# Controlling the maximum zone-centre vibration frequency of GeSe (Pnma) with the share of Se replaced by S

The question is at which share of Se replaced by S the maximum zone-centre vibration frequency of GeSe (Pnma) reaches 312.1 cm⁻¹, within 5.0 cm⁻¹. I answered it with r2SCAN+rVV10 calculations in the unnamed code. Calculations can only be done at 0, 25, 50, 75 and 100 %.

The first run, at 100 %, gives 337.9 cm⁻¹. The opening run was at the limit of the settings and gave too high a value. All other settings are therefore on the same side, and 75 % came next. It returned 325.8 cm⁻¹. Drawing a straight line through the last two results gives roughly 47 %. The next run is at 50 %, the nearest available setting, and gives 311.8 cm⁻¹. That is within the tolerance, so the search stops here.